A wanted minimum direct gap and where to find it among crystals of space group F-43m

Using optB88-vdW in SIESTA, we calculate the minimum direct gap of 10 crystals of space group F-43m one at a time until we find one that reaches 2.95 eV within 0.09 eV. Before starting, we list the formation energy of each candidate, which is known from earlier calculations.

\begin{tabular}{lr}
\hline
candidate & formation energy (eV/atom) \\
\hline
ZnAl4CdO8 & -2.836 \\
SrLiZrNbO6 & -3.218 \\
LiLu4GaS8 & -1.968 \\
BaNaZrTaO6 & -3.332 \\
LiLu4InS8 & -1.977 \\
LiLu4AlS8 & -2.064 \\
ZnIn4CdO8 & -1.692 \\
Mg4SiSnO8 & -2.816 \\
BaNaZrNbO6 & -3.247 \\
KSrZrNbO6 & -3.327 \\
\hline
\end{tabular}

Since earlier results for crystals of space group F-43m mostly pair a higher formation energy with a smaller minimum direct gap, we can use the formation energy to steer the search among these candidates. For the first candidate, ZnAl4CdO8, the minimum direct gap comes to 3.20 eV. As the last result is too high, we pick Mg4SiSnO8, whose formation energy of −2.816 eV/atom is higher, and find 2.91 eV. This crystal thus meets the target of 2.95 eV within the tolerance, and the search is complete after two runs.